# Matching a wanted minimum direct gap within crystals of three elements

The minimum direct gap of 13 crystals of three elements is to be calculated with LDA in SIESTA, one candidate at a time, until one meets 2.7 eV within 0.1 eV.

The table below gives the known mean atomic mass of each candidate.

| candidate | structure | mean atomic mass (u) |
|---|---|---|
| NbInO4 | Cmmm | 45 |
| Cd3Hg2S5 | I-4m2 | 90 |
| MgPbS2 | R-3m | 74 |
| Pb4Te3Se | C2/m | 161 |
| Mo2Se3S | C2/m | 77 |
| Sc2AlN3 | Cmcm | 26 |
| MgZn2S3 | Cc | 42 |
| CaSeO4 | I4_1/a | 31 |
| HfSnO3 | R-3 | 69 |
| SrSnO3 | Imma | 51 |
| In3AsP2 | I-4m2 | 80 |
| ScAl5N6 | R32 | 22 |
| BaSiO3 | cubic perovskite | 43 |

The choice of candidates was guided by earlier results for crystals of three elements, in which a higher mean atomic mass mostly came with a smaller minimum direct gap.

Starting with Pb4Te3Se, the calculated minimum direct gap is 0.6 eV.

To raise the result, we choose a crystal with a lower mean atomic mass, Cd3Hg2S5 at 90 u, which gives 0.4 eV.

Against the rule of thumb, the step to Cd3Hg2S5 moved the result away from the target. The mean atomic mass is therefore not all that matters, and we carry on. With the result too low, the search moves to ScAl5N6, whose mean atomic mass of 22 u is lower, and obtains 3.2 eV.

The straight line through the last two points reaches the target at a mean atomic mass near 34 u, and CaSeO4, whose mean atomic mass of 31 u is closest among those left, yields 2.8 eV.

That places it within the tolerance, and the search concludes after four runs.